Among 12 crystals of two elements, one with a volume per atom of 12.34 Å³, within 0.60 Å³, is sought. The volume per atom is calculated for one candidate at a time at the PBE level with VASP 6.6.1.

Known values of the mean atomic mass are given for all candidates in the following table.

```
candidate    structure  mean atomic mass (u)
LiCl             P-3m1                 21.20
Mg5O            I4/mmm                 22.92
MgB             P4/mmm                 17.56
AlO2             P-6m2                 19.66
GaC4             Im-3m                 23.55
ScF             P6/mmm                 31.98
CsIr2           I4/mcm                172.45
PtSb       zinc blende                158.42
CaAs2             Pmmm                 63.31
Si2N              R-3m                 23.39
SnAs         rock salt                 96.82
TaI             P6/mmm                153.93
```

In previous results for crystals of two elements, the mean atomic mass and the volume per atom tend to rise together, so a higher mean atomic mass is taken to indicate a larger volume per atom when candidates are selected.

A value of 27.00 Å³ is obtained for PtSb, the first candidate. The result lies above the target, and the next candidate is therefore LiCl, whose mean atomic mass is lower at 21.20 u. A value of 17.44 Å³ is obtained. A lower mean atomic mass is sought next because the value is too high, and MgB, with a mean atomic mass of 17.56 u, gives 12.08 Å³. With this value, the target of 12.34 Å³ is reached, and this crystal was taken as the answer after three runs.